### A search by band gap among crystals that contain silicon

The task is to find, among 9 crystals that contain silicon, one with a band gap of 2.25 eV, within 0.05 eV. Candidates are calculated one by one with mTASK in VASP 6.6.1. The geometries come from an earlier relaxation with HSE06. The table gives the mean atomic mass, known for all candidates.

```
candidate    structure  mean atomic mass (u)
Cu2SiS3         Cmc2_1                  41.9
Cd2Si2AsP3          C2                  56.1
MgSiAs2          I-42d                  50.6
SiSn            P6_3mc                  73.4
Cu4SiGeS6           P1                  45.6
CdCuAgSiTe4        I-4                 102.8
SnSiO4            P321                  35.1
SiGe            P6_3mc                  50.4
CdSiP2           I-42d                  50.6
```

For crystals that contain silicon, a higher mean atomic mass mostly goes with a smaller band gap. We use this to pick the next candidate. Start with MgSiAs2. Result: 2.42 eV. The result is above the target. So the next pick is Cd2Si2AsP3, with a higher mean atomic mass of 56.1 u. It gives 2.28 eV. That is close enough to 2.25 eV. This crystal is the answer.